This protocol describes a search for the strain along [11-20] under uniaxial stress at which the density of Pb4Te3Se (R-3m) equals 7.90 g/cm³ within 0.01 g/cm³. All runs use PBE in Quantum ESPRESSO. In this protocol, the allowed settings are fixed to -3, -1.5, 0, +1.5 and +3 %. Intermediate settings cannot be run.

We start at +1.5 % and obtain 7.86 g/cm³.

Known from physics: stretching a crystal usually lowers its density. With the current value too low, the search moves to -1.5 % and obtains 7.95 g/cm³.

The last two runs, joined by a straight line, point to roughly +0.2 %. At 0 %, the nearest setting available, the result is 7.90 g/cm³.

The target is reached within the tolerance after three runs, and the search is complete.